This part of the work searches over pressure for In2AgAu6Pd (P3m1) until its lattice parameter c matches 11.4031 Å to within 0.0070 Å, using SevenNet-l3i5 calculations in SevenNet 0.13.0. Runs are only possible at 0, 1, 2 and 4 GPa.

First up is the run at 2 GPa, which gives 11.3268 Å.

So far the result is too low. Since pressure usually shortens the lattice parameters, we moved to 0 GPa next, and that gave 11.3988 Å. That is within the tolerance, so the search ends here after two runs.